We looked for the shear strain between [11-20] and [1-100] at which the band gap of InSb3S6 (R3m) comes to 0.376 eV, allowing a tolerance of 0.005 eV. Each run used vdW-DF-C09 in SIESTA 5.4.2. The crystal structures were relaxed beforehand with PBE+D3(BJ), a different method from the one used for the values here. Bear in mind that we can only look at 0, +2.25, +4.5 and +6.75 %, since those are the settings for which runs can be done here.

The search begins at 0 %, which gives 0.423 eV. The first run sat at one end of the available settings and its value came out too high. That leaves only the settings on one side, so the next run uses +4.5 %, which gives 0.375 eV. That meets the target within the tolerance, which ends the search after two runs. To hit 0.376 eV exactly, interpolation between the runs suggests a setting of about +4.41 %.